Using PET-MAD-S 1.6 in UPET, the strain along [001] under uniaxial stress was adjusted from run to run to bring the mean nearest-neighbour distance of Ti3W4 (Fmmm) to 2.7187 Å, within 0.0020 Å. The available settings are limited to -1.6, -0.8, 0, +0.8 and +1.6 %.

At -1.6 %, the starting point, the result is 2.7088 Å. The current value is too low, and stretching a crystal usually moves its atoms apart. The search therefore continued with -0.8 %, which produced 2.7183 Å. This meets the target within the tolerance, and the search finished after two runs.